At what biaxial strain in the (001) plane does the volume per atom of Ta5Ge3 (I4/mcm) reach 16.46 Å³, to within 0.02 Å³? We answer this with calculations using PET-OMAD-S in UPET. The choice is restricted to -1, -0.5, 0, +0.5 and +1 %, since these are the only settings at which a run can be made.

We begin at 0 % and obtain 16.28 Å³.

So far the value is too low. Physics gives a clear hint here: stretching a crystal usually gives it more volume. Following that hint, we move to +1 % and obtain 16.45 Å³. This result lies within the tolerance, which completes the search.